## Finding the biaxial strain in its plane that sets the minimum direct gap of HfTiAs2Br2 (single layer)

At which biaxial strain in its plane does the minimum direct gap of HfTiAs2Br2 (single layer) reach 1.65 eV, within 0.01 eV? Calculations with LAK in VASP 6.6.1 answer this. All structures had been relaxed with PBE first. That is a different method from the one used here. Runs are possible only at 0, +1, +2 and +4 %.

First run: +1 %. Result: 1.73 eV. This is too high. One run does not show which way to go. So a second run is made at +2 %. It gives 1.80 eV.

The last two runs give a straight line. It reaches the target at about -0.1 %. We run at 0 %, the nearest setting, and get 1.65 eV. The result is close enough to 1.65 eV. The search ends after three runs.